**Matching a target band gap within a set of crystals that contain scandium**

The search covers 12 crystals that contain scandium. Target: a band gap of 5.175 eV, within 0.100 eV. Each run is one PW91 calculation in FLEUR for one candidate. The atomic positions and cells were first relaxed with PBE.

For every candidate, we already know the mean atomic mass:

```json
[
  {"candidate": "YScO3 (P3m1)", "mean atomic mass (u)": 36.37},
  {"candidate": "ScSb (rock salt)", "mean atomic mass (u)": 83.36},
  {"candidate": "Sc3InN4 (C2/m)", "mean atomic mass (u)": 38.21},
  {"candidate": "ScBiSeO2 (I4mm)", "mean atomic mass (u)": 72.98},
  {"candidate": "Sc7InN8 (P2/m)", "mean atomic mass (u)": 33.85},
  {"candidate": "ScInCu2O4 (P-3m1)", "mean atomic mass (u)": 43.86},
  {"candidate": "Sc2TaAsN4 (P-6m2)", "mean atomic mass (u)": 50.23},
  {"candidate": "ScTaGe4 (F222)", "mean atomic mass (u)": 86.07},
  {"candidate": "ScAlGaInO6 (R3)", "mean atomic mass (u)": 35.25},
  {"candidate": "Sc2Al2InN5 (C2/m)", "mean atomic mass (u)": 32.87},
  {"candidate": "ScAl3O6 (R3)", "mean atomic mass (u)": 22.19},
  {"candidate": "Sc2TaSbN4 (P-6m2)", "mean atomic mass (u)": 56.08}
]
```

Earlier results for crystals that contain scandium show that a higher mean atomic mass mostly goes with a smaller band gap. This guides the choice. The first candidate is ScSb. Its band gap comes out at 0.000 eV. Below the target. Next candidate: ScAl3O6, with a lower mean atomic mass of 22.19 u. Result: 5.120 eV. So this is the crystal we were looking for.